At which biaxial strain in the (0001) plane does the mean nearest-neighbour distance of NbMoS4 (P-3m1) reach 2.438 Å, within 0.001 Å? Calculations with PBE+D3(BJ) in VASP 6.6.1 answer the question. Calculations are available only at -1.6, -0.8, 0, +0.8 and +1.6 %.

The first run, at -1.6 %, gives 2.421 Å. So far the value is too low. It is known that stretching a crystal usually moves its atoms apart, and this points to -0.8 % as the next setting. The calculation there gives 2.426 Å. The last two runs, joined by a straight line, point to about +1.12 %. The nearest setting on offer is +0.8 %. It gives 2.437 Å. Since the value is now within the tolerance, no further runs are needed. The search took three runs in all.